## The biaxial strain in the (100) plane at which HfSi2O6 (C222) attains a specified density

At which biaxial strain in the (100) plane does the density of HfSi2O6 (C222) reach 3.597 g/cm³, within 0.004 g/cm³? This is determined here through PET-OMat-S calculations in UPET. Calculations are available only at the following settings: -2.4, -1.6, -0.8 and 0 %.

At 0 %, the initial calculation yields 3.543 g/cm³. At this stage the result is too low. It is known that stretching a crystal usually lowers its density. The search therefore moves to -0.8 %, where the value is 3.570 g/cm³. From the last two runs, a linear estimate puts the target at approximately -1.60 %. The nearest setting that can be used is -1.6 %, which gives 3.597 g/cm³. The value is sufficiently close to the target of 3.597 g/cm³, and the search is complete after three runs.